To find a transverse speed of sound of 4.2 km/s, within 0.1 km/s, among 9 crystals that contain gallium, we calculate the transverse speed of sound of single candidates in turn, with PBE in CP2K. We start from the mean atomic mass of the candidates, known in advance and given in the following table.

| candidate | mean atomic mass (u) |
|---|---|
| Al2GaSbP2 (P3m1) | 51.23 |
| AlGaSbP (P3m1) | 62.36 |
| Ti2AlGa (Cmmm) | 48.11 |
| AlGa (R-3m) | 48.35 |
| GaPt3 (Cu3Au type) | 163.74 |
| Al2GaInN4 (P-4m2) | 36.82 |
| GaAlP2 (P3m1) | 39.66 |
| SrGa2Pd2 (I4/mmm) | 87.98 |
| AlGa2Sb3 (P3m1) | 88.62 |

For crystals that contain gallium, earlier results suggest that mean atomic mass and transverse speed of sound mostly move in opposite directions. A candidate with a higher mean atomic mass is therefore likely to have a lower transverse speed of sound, and we choose accordingly.

Starting with Ti2AlGa, we obtain 3.7 km/s. The result is below the target. We therefore try Al2GaInN4, with a lower mean atomic mass of 36.82 u, and obtain 4.3 km/s. The search is finished, since this crystal comes close enough to 4.2 km/s. It took two runs.